## Data on GeO2 (rutile): volume per atom versus pressure

The aim here is to find the pressure at which the volume per atom of GeO2 (rutile) reaches 9.767 Å³ within 0.030 Å³, using PET-OMat-S calculations in UPET. Runs are available at 0, 4, 8 and 16 GPa and at no other settings, which means the setting in question can only be one of these.

The initial run is made at 4 GPa and gives 9.571 Å³.
It is known that pressure lowers the volume per atom. With the current value too low, this pointed the search toward 0 GPa, and the run there gave 9.759 Å³.
This satisfies the tolerance, and the search is complete.